Which of these 9 crystals that contain arsenic has an effective electron mass of 0.36 mₑ, to within 0.01 mₑ? We work through them one at a time with r2SCAN in the unnamed plane-wave code.

Before starting, it helps to have the band gap of each candidate at hand. These values come from earlier calculations:

```
candidate             band gap (eV)
In4As3P (Pm)                  0.332
SnAs2H5CI3 (Amm2)             1.006
B7Sb2As2P3 (R3m)              0.373
In5As3P2 (Imm2)               0.395
SrCaCd4As4 (C2/m)             0.695
Al6Sb3As2P (P31m)             0.781
Al6Ag2As3PTe4 (Fmm2)          1.086
Al2Ga2SbAs3 (Amm2)            0.503
Ca4BiAsO (I4mm)               1.454
```

Among crystals that contain arsenic, a larger band gap mostly goes with a larger effective electron mass, according to earlier results. This tells us where to look first.

For SnAs2H5CI3, the first candidate, the effective electron mass is 0.46 mₑ. Too high. The next candidate is SrCaCd4As4, with a smaller band gap of 0.695 eV, and it gives 0.07 mₑ. The linear estimate says a band gap of about 0.926 eV. We pick Al6Sb3As2P, whose band gap of 0.781 eV is the closest available, and obtain 0.15 mₑ. No crystal was found in this search. The rule we followed, read together with the values calculated so far, puts the band gap of the wanted crystal between 0.781 eV and 1.006 eV. We have no untried candidate in that interval, so the search stops. Of everything computed, SnAs2H5CI3 came nearest, with 0.46 mₑ.